### Setting the strain along [010] under uniaxial stress for a target volume per atom in Ge3SnO8 (Cmmm)

For Ge3SnO8 (Cmmm), the goal is a volume per atom of 10.08 Å³, with a tolerance of 0.02 Å³. The setting to vary is the strain along [010] under uniaxial stress, and each run is a rigid-ion Morse calculation in LAMMPS. The available runs cover -2.4, -1.2, 0, +1.2 and +2.4 % and nothing in between.

At 0 %, the first calculation yields 10.01 Å³. So far the result is too low, and stretching a crystal usually gives it more volume. That points the search toward +1.2 %, where the value becomes 10.09 Å³. With the target reached within the tolerance, no further runs are needed. In total the search took two runs. An interpolation between the runs places exactly 10.08 Å³ near +1.05 %.